# Search for the strain along [100] under uniaxial stress that yields a target maximum zone-centre phonon frequency without LO shift in AlInSbP (P-4m2)

The strain along [100] under uniaxial stress required for the maximum zone-centre phonon frequency without LO shift of AlInSbP (P-4m2) to reach 346.50 cm⁻¹, within a tolerance of 0.60 cm⁻¹, is located by a series of SevenNet-l3i5 runs in SevenNet. Only the settings -3, -2, -1 and 0 % were accessible to the calculations.

The first run, at 0 %, gives 342.39 cm⁻¹. The value from the first run at an extreme setting was found to be too low, which left settings on one side only. −1 % was taken next and gave 344.82 cm⁻¹. The target is estimated at roughly −1.7 % by a straight line through the last two points. The calculation is performed at the nearest available setting, −2 %, giving 347.58 cm⁻¹. No setting meets the tolerance. The neighbouring settings −2 % and −1 % give results either side of the target of 346.50 cm⁻¹, but neither lies close enough. The nearer is −2 %, with 347.58 cm⁻¹, and a straight line between the two results reaches 346.50 cm⁻¹ at about −1.6 %.